### Search among crystals of space group P-6m2 that contain selenium for a target density

Of 11 crystals of space group P-6m2 that contain selenium, one was sought with a density of 2.974 g/cm³, within 0.200 g/cm³. The density was calculated candidate by candidate, using PBE in VASP 6.6.1. Listed below is the mean atomic mass of each candidate, known in advance.

| candidate | mean atomic mass (u) |
|---|---|
| Mn4Te3Se | 85 |
| NiCu2Se3 | 70 |
| Ba2Sn2Te3Se3 | 113 |
| La2Se2S | 94 |
| Ni2TeSe | 81 |
| Sc2Se2S | 56 |
| ZrTaSe2 | 108 |
| Cu2SeS | 60 |
| Ti2P4Se | 43 |
| Y2Se2S | 74 |
| Mn2TeSe | 79 |

The next candidate was chosen using earlier results for crystals of space group P-6m2 that contain selenium, in which a higher mean atomic mass mostly came with a higher density.

Started with ZrTaSe2, which gave 8.183 g/cm³.

Result too high. Moved to a lower mean atomic mass with Sc2Se2S (56 u): 3.655 g/cm³.

From a straight line through the last two points, the target lay at a mean atomic mass of about 48 u. Ti2P4Se, at 43 u, was the closest match left, and it gave 3.089 g/cm³.

The value fell within the tolerance, so the search ended with this crystal.